## A target volume per atom sought within crystals that contain fluorine

The question addressed here is which of 11 crystals that contain fluorine reaches a volume per atom of 12.6 Å³, with a tolerance of 0.2 Å³. It is answered by calculating the volume per atom with PBE+U in VASP, candidate by candidate. The table below gives the known mean atomic mass for every candidate.

| candidate | mean atomic mass (u) |
|---|---|
| NaVOF3 (C2/m) | 24.5 |
| FeAg5F8 (R-3m) | 53.4 |
| Rb2Co2O3F2 (Cm) | 41.6 |
| CsMgF3 (cubic perovskite) | 42.8 |
| NaCrTl2F6 (Fm-3m) | 59.8 |
| Rb2MnFeF6 (P4/mmm) | 39.6 |
| NaFeSn2F11 (C2/m) | 35.0 |
| K2MgMnF6 (P4/mmm) | 27.1 |
| Na2AlCoF7 (Imma) | 24.1 |
| GaFeAg2F7 (Imma) | 43.1 |
| Ca2CoO3F (Cmme) | 29.4 |

For crystals that contain fluorine, previous results show a tendency for the volume per atom to be larger where the mean atomic mass is higher. This is used to guide the search. FeAg5F8 is taken as the starting candidate, and its volume per atom is found to be 17.3 Å³. With the value too high, NaVOF3 is chosen next for its lower mean atomic mass of 24.5 u. The calculation returns 13.6 Å³. Too high, so Na2AlCoF7 is tried next, with a lower mean atomic mass of 24.1 u. Its result is 12.5 Å³. This crystal therefore meets the target of 12.6 Å³ within the tolerance and is the one sought.